For LiLaCdP2 (Pmmm), we search for the pressure that brings the volume per atom to 20.3 Å³. A result within 0.1 Å³ counts as a match. The method is PBE, and the program is SIESTA 5.4.2. Only the following settings are possible for the runs: 0, 2.5, 5 and 10 GPa.

We begin with a run at 2.5 GPa. It gives 19.5 Å³. It is known that pressure lowers the volume per atom. The current value is too low, so the next setting was 0 GPa. This run gave 20.3 Å³. So the target of 20.3 Å³ is met within the tolerance. It took two runs.